At which biaxial strain in the (0001) plane does the minimum direct gap of MgZnTe2 (P3m1) come to 2.35 eV, to within 0.01 eV? We answer this question with HSE06@PBE calculations in GPAW. The geometries were not optimized anew: they had been relaxed beforehand with PBEsol. The search is restricted to the settings at which runs can be performed, namely -2.4, -1.2, 0, +1.2 and +2.4 %.

The calculation at 0 %, our starting point, gives 2.27 eV.

This is too low. With a single run the direction is not yet known, so a second run is made at +1.2 %. It gives 2.19 eV.

Drawing a straight line through the two most recent points, we expect the target at roughly -1.2 %. The closest setting we can use is -1.2 %. It gives 2.33 eV.

We have moved the right way but have not yet gone far enough. A run at -2.4 % gives 2.35 eV.

The result therefore meets the target within the tolerance. In total, four runs were needed.